**Finding the biaxial strain in the (100) plane that gives Sr2ZrTiO6 (I4/m) a chosen minimum direct gap**

For Sr2ZrTiO6 (I4/m), the minimum direct gap depends on biaxial strain in the (100) plane. Which value gives 2.71 eV, within 0.01 eV? PBEsol calculations in Quantum ESPRESSO decide. Only a limited set of settings is available. It consists of -0.75, 0, +0.75 and +1.5 %.

Run one is at 0 %. It yields 2.74 eV.

The result is too high. One run says nothing about direction. So +0.75 % is tried. The result is 2.70 eV. This is within the tolerance. The search ends.